### Finding the strain along [100] under uniaxial stress that gives Ti2Pt2SiGe (P-4m2) a target band gap

At which strain along [100] under uniaxial stress does the band gap of Ti2Pt2SiGe (P-4m2) come to 1.051 eV, within 0.010 eV? Calculations with G0W0@PBEsol in VASP answer this. All structures were first relaxed with PBEsol, and these relaxed structures were used here. At present, the runs are limited to -3.6, -2.4, -1.2 and 0 %.

First, at -2.4 %: 1.127 eV.

The value is above the target. With only one run, the direction is not yet known, so -1.2 % is tried next and gives 1.201 eV.

Following a straight line through the last two points, the target should be reached near -3.6 %. At -3.6 %, the closest available setting, the result is 1.050 eV.

That is within the tolerance. The setting sought is -3.6 %, with 1.050 eV, found after three runs.

Each run mentioned so far is given below, in order of execution.

| strain (%) | band gap (eV) |
|---|---|
| -2.4 | 1.127 |
| -1.2 | 1.201 |
| -3.6 | 1.050 |